### Biaxial strain in the (001) plane required for a given minimum direct gap of Li3SbO4 (I4/mmm)

For Li3SbO4 (I4/mmm), the biaxial strain in the (001) plane is sought at which the minimum direct gap equals 2.176 eV within 0.010 eV. All runs use LDA in Quantum ESPRESSO. All structures were first relaxed with PBEsol. The data cover the settings 0, +0.8, +1.6 and +2.4 % and no others.

A first calculation at 0 % returns 2.244 eV. Too high a value at the very first setting, which lies at one end of the range, leaves settings on one side only. Of these, +0.8 % is tried next and gives 2.177 eV. With that, the result lies within the tolerance, and the search stops after two runs.